We're searching for the strain along [100] under uniaxial stress that gives Al2GaN3 (Cm) a minimum direct gap of 3.09 eV, plus or minus 0.01 eV, by running PBE+D4 in CP2K 2026.2 at several settings. Just so it's clear, the relaxation of the structures was done earlier, with PBE. The set of possible runs is limited to 0, +1, +2 and +3 %.

We start at 0 % and get 3.23 eV. So the opening run was at the edge of the range, and it gave too high a value. There is no room to go further out, which means every remaining candidate is on one side. We take +2 % next and get 3.09 eV. That is within the tolerance, so the search ends here, after two runs.